Finding the crystal among crystals with the cubic perovskite structure with the wanted longitudinal speed of sound

This search goes through 17 crystals with the cubic perovskite structure looking for a longitudinal speed of sound of 2.03 km/s, within 0.20 km/s. We run PET-OMat-S in UPET 0.3.1 on one candidate at a time.

We already have the mean nearest-neighbour distance for all candidates from earlier work, as follows.

```json
[
  {"candidate": "PbZrO3", "mean nearest-neighbour distance (Å)": 2.267},
  {"candidate": "TlGeI3", "mean nearest-neighbour distance (Å)": 3.207},
  {"candidate": "CaTiO3", "mean nearest-neighbour distance (Å)": 2.105},
  {"candidate": "NdNiO3", "mean nearest-neighbour distance (Å)": 2.069},
  {"candidate": "RbCdBr3", "mean nearest-neighbour distance (Å)": 3.023},
  {"candidate": "CsBaI3", "mean nearest-neighbour distance (Å)": 3.677},
  {"candidate": "CsSnF3", "mean nearest-neighbour distance (Å)": 2.600},
  {"candidate": "LaTlO3", "mean nearest-neighbour distance (Å)": 2.330},
  {"candidate": "CsBiO3", "mean nearest-neighbour distance (Å)": 2.394},
  {"candidate": "SrZrO3", "mean nearest-neighbour distance (Å)": 2.260},
  {"candidate": "BaRuO3", "mean nearest-neighbour distance (Å)": 2.193},
  {"candidate": "RbSnBr3", "mean nearest-neighbour distance (Å)": 3.182},
  {"candidate": "MoPbO3", "mean nearest-neighbour distance (Å)": 2.214},
  {"candidate": "KSnF3", "mean nearest-neighbour distance (Å)": 2.559},
  {"candidate": "KGeI3", "mean nearest-neighbour distance (Å)": 3.225},
  {"candidate": "CsPbBr3", "mean nearest-neighbour distance (Å)": 3.252},
  {"candidate": "LaAlO3", "mean nearest-neighbour distance (Å)": 2.063}
]
```

In earlier results for crystals with the cubic perovskite structure, those with a larger mean nearest-neighbour distance have tended to show a lower longitudinal speed of sound, and we use that to choose the next candidate.

First up is BaRuO3, with a longitudinal speed of sound of 5.85 km/s. To bring the value down to the target, we chose a crystal with a larger mean nearest-neighbour distance, namely RbSnBr3 at 3.182 Å. The result is 2.89 km/s. The value is too high, so we went for CsPbBr3, which has a larger mean nearest-neighbour distance of 3.252 Å. It gives 2.55 km/s. That is too high, so we moved to a crystal with a larger mean nearest-neighbour distance: CsBaI3, at 3.677 Å. It gives 2.12 km/s. So this is the crystal we were looking for, and the search ends after four runs.